The band gap of Mg2SiSnO6 (R3) is to be brought to 3.210 eV (tolerance 0.010 eV) by varying the biaxial strain in the (10-10) plane. Each run uses vdW-DF-C09 in SIESTA 5.4.2. The structures used here were first relaxed with PBE. The calculations can be done at 0, +0.75, +1.5 and +2.25 % and at no other settings.

At 0 % the first run gives 3.272 eV.

The starting setting was the end of the available range, and its value was too high. The search can move in one direction only. Next: +0.75 %, giving 3.212 eV.

The target was 3.210 eV, and this result is within tolerance. Done.